**Band gap as a selection criterion for crystals of space group I-4**

This section describes a search among 11 crystals of space group I-4 for one whose band gap equals 1.967 eV, within 0.100 eV. Each candidate is calculated individually with r2SCAN in GPAW. The following table gives the formation energy of each candidate, taken from previous calculations.

\begin{tabular}{lr}
\hline
candidate & formation energy (eV/atom) \\
\hline
CuAgHgPbS4 & -0.271 \\
BeSn2PbAs4 & -0.017 \\
BaWMoPbO8 & -2.426 \\
MgCu4S5 & -0.511 \\
ZnAlGaS4 & -1.067 \\
Mg2GeSnP4 & -0.411 \\
SiSnPb2As4 & 0.011 \\
NaGa2AgSe4 & -0.766 \\
MgCd4S5 & -0.989 \\
AlGaAg2Te4 & -0.395 \\
BeAg2SnSe4 & -0.450 \\
\hline
\end{tabular}

The selection of candidates is guided by earlier results for crystals of space group I-4, in which a higher formation energy mostly goes with a smaller band gap. The search begins with BaWMoPbO8. Its band gap is calculated to be 3.907 eV. Since the result exceeds the target, the next candidate should have a higher formation energy. ZnAlGaS4, at −1.067 eV/atom, is selected and yields 3.481 eV. Being above the target, this result points to a crystal with a higher formation energy. CuAgHgPbS4, whose formation energy is −0.271 eV/atom, gives 0.000 eV. Fitting a straight line to the last two points gives a formation energy of roughly −0.721 eV/atom for the target. Among the candidates left, NaGa2AgSe4, with −0.766 eV/atom, is closest. Its result is 1.508 eV. On a linear estimate from the last two results, the target corresponds to a formation energy of about −0.917 eV/atom. The candidate nearest to this is MgCd4S5, at −0.989 eV/atom, and the calculation gives 1.964 eV. With this result the search is complete after five runs. The crystal matches 1.967 eV within the tolerance.